At what biaxial strain in the (010) plane does Ti3TaAl8 (Imm2) reach an in-plane stress of 4.463 GPa, within 0.500 GPa? I worked it out with PBEsol calculations in VASP. I can only run the calculations at -2, -1, +1 and +2 %, so the answer has to come from one of those settings.

At −1 % the first calculation gives −2.499 GPa.

The current value is too low. I went to +2 % because more stretching needs more tensile stress, and that run returned 4.376 GPa.

This is close enough to 4.463 GPa, so no further runs were needed.